Screening crystals of space group Immm by longitudinal speed of sound

The aim was to find which of 8 crystals of space group Immm had a longitudinal speed of sound of 6.612 km/s, within 0.200 km/s. The longitudinal speed of sound was calculated for one candidate at a time with PBE in VASP.

The volume per atom of each candidate was known from earlier calculations and is listed below.

```
candidate,volume per atom (Å³)
Pb5SeS4,27.7
Pb5Se4S,29.5
LuSc2N3,12.2
YSc2N3,12.6
MgScB4,9.9
TaBi2SbO8,14.7
Mg4ZnO5,9.7
Al2CuAg2,15.9
```

Earlier data on crystals of space group Immm linked a larger volume per atom with a lower longitudinal speed of sound in most cases. This relation, limited to crystals of space group Immm, directed the search.

Candidate 1, TaBi2SbO8, gave a longitudinal speed of sound of 5.294 km/s. Since the value fell short of the target, MgScB4 was chosen for its smaller volume per atom of 9.9 Å³. Its result was 10.982 km/s. A linear estimate from the last two results placed the target near a volume per atom of 13.6 Å³. The closest candidate left was YSc2N3, at 12.6 Å³, which gave 8.655 km/s. After three runs, no crystal was found. The results and the search rule placed the volume per atom of the wanted crystal between 12.6 Å³ and 14.7 Å³, and none of the remaining candidates lay in that interval. The nearest value came from TaBi2SbO8, with 5.294 km/s.